## Density of Ta (bcc) as a function of biaxial strain in the (001) plane

We want the biaxial strain in the (001) plane at which Ta (bcc) has a density of 16.641 g/cm³, to within 0.020 g/cm³. The runs below use PBEsol in the unnamed code. Keep in mind that the calculations are available at 0, +1, +2 and +3 % and at no other settings.

Run 1 is at 0 % and yields 16.996 g/cm³. At this point the result is too high. It is known that stretching a crystal usually lowers its density. Following that, the next run uses +2 %, and the value there is 16.737 g/cm³.

Fitting a straight line to the last two runs gives about +2.7 %. The nearest available setting, +3 %, yields 16.637 g/cm³. That meets the target: at +3 % the value is 16.637 g/cm³.